# Finding the pressure that gives GaAlAs2 (R3m) a chosen change in volume per atom

The question for GaAlAs2 (R3m) is at which pressure its change in volume per atom reaches -0.606 %, within 0.090 %. We answer it with MACE-MPA-0 calculations in MACE 0.3.16. Runs exist for 0.5, 1, 1.5 and 2 GPa and for no other settings, so the question has to be answered on this grid.

We start at 2 GPa and obtain -2.481 %. Since the first run, made at the end of the range, gave a value that was too low, every setting that could raise it lies on the same side. We take 1 GPa next and find -1.288 %. Drawing a straight line through the last two results, we expect the target near 0.43 GPa. We run the closest available setting, 0.5 GPa, and obtain -0.656 %. The result therefore meets the target of -0.606 % within the tolerance, and we end the search.